In this example we want to find the share of Pb replaced by Mg at which the mean nearest-neighbour distance of PbS (rock salt) comes to 2.603 Å, within 0.020 Å. We answer this with calculations using PBEsol in Quantum ESPRESSO. Only 0, 25, 50, 75 and 100 % are available as settings for the runs, and any answer must be chosen from among them.

At 0 %, the starting point of the search, the result is 2.949 Å. Since the first run sat at the edge of the available settings and its value was too high, all remaining candidates lie on one side. Of these, 50 % comes next, and it gives 2.806 Å. That step helped, though not enough. Going further, to 100 %, we get 2.590 Å. The result lies within the tolerance, which means the search is finished. Reaching 2.603 Å took three runs.